What biaxial strain in the (001) plane brings the density of Al2Ga2GeO8 (Cm) to 4.567 g/cm³? We accept anything within 0.008 g/cm³ and find it with PBE calculations in VASP 6.6.1. The list of possible settings is short: -0.8, 0, +0.8 and +1.6 %. Nothing outside that list can be run.

Starting at 0 %, we get 4.667 g/cm³. Here the physics tells us where to go: stretching a crystal usually lowers its density. Our value is too high, so we step to +0.8 % and get 4.616 g/cm³.

A straight line through the two most recent points crosses the target at about +1.57 %. Running at the nearest setting, +1.6 %, gives 4.566 g/cm³. That is within the tolerance, and the search stops after three runs.

Laid out in order, the runs look like this.

| strain (%) | density (g/cm³) |
|---|---|
| 0 | 4.667 |
| 0.8 | 4.616 |
| 1.6 | 4.566 |